### A numerical search through crystals of space group Pmm2 for a wanted density

The question is which of 9 crystals of space group Pmm2 has a density of 3.5 g/cm³, within 0.2 g/cm³. I calculate the density for one candidate at a time with r2SCAN in GPAW 26.7.0. For every candidate I already have the mean atomic mass:

| candidate | mean atomic mass (u) |
|---|---|
| NbGeSnC | 74 |
| Al2GaBN4 | 24 |
| Nb3Al2Mo3 | 78 |
| ZnSnAsP | 72 |
| Si2GeSn | 62 |
| HfVW2Si4 | 89 |
| Al3InP3N | 38 |
| TaZn2SbAs4 | 92 |
| HfTi2MoSi4 | 60 |

Among crystals of space group Pmm2, a higher mean atomic mass has mostly gone with a higher density in earlier results. I let this guide my choice.

I start with NbGeSnC. Its density comes out as 6.3 g/cm³.

Too high. The next candidate has a lower mean atomic mass: Al3InP3N (38 u). The result is 3.4 g/cm³.

With this crystal the target is met, and I end the search after two runs.